Here the question is at which pressure the minimum direct gap of LiH (rock salt) comes to 3.966 eV (within 0.010 eV). Calculations with HSE06 in Quantum ESPRESSO provide the answer. All structures were taken from an earlier relaxation with PBEsol. Runs are available at 0, 5, 10 and 20 GPa and at no other settings.

Beginning at 0 GPa, we find 4.034 eV. Because the first run was already at a limit of the range and came out too high, the remaining choices all fall on one side. 10 GPa was next in line and produced 3.892 eV.

From a straight line through the last pair of results, the target should be reached near 4.8 GPa. The nearest setting available to us is 5 GPa, and it yields 3.963 eV. This is close enough to 3.966 eV to satisfy the tolerance, and the search stops at this point.

The following table brings together each of these runs in the order they were made.

```
pressure (GPa)  minimum direct gap (eV)
0                                 4.034
10                                3.892
5                                 3.963
```